Using r2SCAN in the unnamed plane-wave code, I searched for the thickness of a film with (100) faces at which the calculated work function of Al3Ru4Mo (I4/mmm) equals 4.859 eV to within 0.005 eV. Calculations can be carried out only at the following settings: 4.2, 6.4, 8.5 and 10.6 Å.

The initial calculation at 4.2 Å resulted in 4.773 eV.

My first run, at an end of the range of settings, fell short of the target. With every remaining setting on one side of it, I continued with 6.4 Å and obtained 4.859 eV. With this value inside the tolerance, I stopped the search after two runs in total.